# Exercise: finding a target maximum zone-centre phonon frequency without LO shift among crystals that contain tin

Among 13 crystals that contain tin, which one has a maximum zone-centre phonon frequency without LO shift of 756.32 cm⁻¹, to within 30.00 cm⁻¹? Each candidate is calculated in turn with PBEsol, using the unnamed plane-wave code.

The table below lists the mean atomic mass of each candidate, which is already known.

\begin{tabular}{lr}
\hline
candidate & mean atomic mass (u) \\
\hline
KScSn2O6 (P4/mmm) & 42 \\
CdAu2SnTe4 (I-42m) & 142 \\
SiGeSnCO8 (Imm2) & 30 \\
Al2Sn (antifluorite) & 58 \\
MgAg2SnS4 (I-42m) & 61 \\
Cs2SnF6 (Fm-3m) & 55 \\
PtSnS4 (Imma) & 74 \\
Si14GeSn (P-42m) & 37 \\
Ge4Sn (I-4m2) & 82 \\
SnC (P3m1) & 65 \\
BaCaSn2O6 (Amm2) & 51 \\
NiCuPdSn (Pmmm) & 87 \\
BaCe2SnO6 (R3) & 63 \\
\hline
\end{tabular}

Among crystals that contain tin, a higher mean atomic mass has mostly gone with a lower maximum zone-centre phonon frequency without LO shift in earlier results. This helps us decide which candidate to try.

The first candidate is MgAg2SnS4, whose maximum zone-centre phonon frequency without LO shift comes out at 335.45 cm⁻¹.

Since the value is too low, we try KScSn2O6, whose mean atomic mass is lower at 42 u. The result is 818.74 cm⁻¹.

Too high. A higher mean atomic mass should help, so BaCaSn2O6 is next, with a mean atomic mass of 51 u. It gives 762.89 cm⁻¹.

This is the crystal we were looking for, so the search stops here.